Calculations with HSE06+D3 in VASP 6.6.1 were used to find the strain along [1-100] under uniaxial stress at which InSe (R3m) has a volume per atom of 29.720 Å³, within 0.030 Å³. Calculations are available only at -3, -2, -1 and 0 %.

The first run, at 0 %, gave 30.133 Å³. So far the result is too high. It is known that stretching a crystal usually gives it more volume. The search therefore moves to −2 %. There the value is 29.804 Å³. The direction was right, but the step too small. We therefore continued to −3 % and obtained 29.664 Å³. The search ends without a suitable setting. The neighbouring settings −3 % and −2 % bracket the target of 29.720 Å³. Both results lie outside the tolerance. The nearer result is 29.664 Å³, obtained at −3 %. Linear interpolation places the target at about −2.6 %.